Among 9 crystals of space group R-3, one was sought with an elastic constant C44 of 51.32 GPa, within 2.00 GPa. The MACE-MPA-0 calculations, run in MACE, took one candidate at a time.

Below are the candidates together with their formation energy, as found in earlier calculations.

| candidate | formation energy (eV/atom) |
|---|---|
| LaScB2Se6 | −0.8807 |
| ZnSnCl6 | −1.0198 |
| ZnGeCl6 | −0.8845 |
| CaSnO3 | −2.4239 |
| Li2TaNbO6 | −2.7439 |
| ZnPbCl6 | −0.8520 |
| PdPt3Se8 | −0.2361 |
| Sc2AlBiO6 | −2.8158 |
| ScInBi2O6 | −1.9978 |

This rule held for crystals of space group R-3 in earlier results: those with a higher formation energy mostly had a lower elastic constant C44. It shaped the order of the search.

The first candidate was PdPt3Se8, with an elastic constant C44 of 33.37 GPa. The result fell short, so a crystal with a lower formation energy came next. ZnPbCl6, at −0.8520 eV/atom, gave 13.83 GPa. ZnPbCl6 went against the rule of thumb and moved the result away from the target. Other factors besides the formation energy were at work, and the search continued. Since the value was below the target, CaSnO3 was tried next, with a lower formation energy of −2.4239 eV/atom. The result was 52.20 GPa. With that result, the search had found its crystal after three runs.